Target: mean nearest-neighbour distance of Te (Pm-3m) equal to 3.14 Å within 0.01 Å, varying pressure. Method LDA, code CP2K 2026.2. The setting can only take the values 0, 1, 2 and 4 GPa.

The initial calculation at 2 GPa gives 3.12 Å.

The last value is too low, and pressure usually brings the atoms closer together. The next setting is therefore 1 GPa, with a result of 3.14 Å.

The target was 3.14 Å, and this result is within the tolerance, which ends the search.